Calculations with HSEsol in VASP are used to identify, among 8 crystals that contain lead, a crystal with a band gap of 0.435 eV, within 0.100 eV. Candidates are taken one at a time. Before these calculations, the structures had been relaxed with r2SCAN.

Known values of the mean atomic mass for all candidates are given in the table.

| candidate | structure | mean atomic mass (u) |
|---|---|---|
| Ba2TiPbO6 | Amm2 | 62.6 |
| Pb4TeS3 | Pm-3m | 131.6 |
| Ge4PbTe2Se3 | R3m | 99.0 |
| Hg2Pb4SeS5 | P3m1 | 122.4 |
| CdPbSeS | I-4m2 | 107.7 |
| ZrSn2Pb3O9 | Pmm2 | 72.9 |
| PbO2 | Pa-3 | 79.7 |
| Ti4Pb2Cl2O9 | C2/m | 48.3 |

The choice was guided by a trend found in earlier results for crystals that contain lead: where the mean atomic mass is higher, the band gap is mostly smaller.

1. For the first candidate, CdPbSeS, the band gap comes out as 0.578 eV.
2. This result is too high, so a crystal with a higher mean atomic mass is taken next: Hg2Pb4SeS5, with 122.4 u. It gives 0.950 eV.
3. For Hg2Pb4SeS5, the value departs from the target against the expected trend. This shows that other factors besides the mean atomic mass play a part. The search continues. To lower the result, a candidate with a higher mean atomic mass is selected: Pb4TeS3 (131.6 u), giving 0.504 eV.

This crystal is therefore the one sought.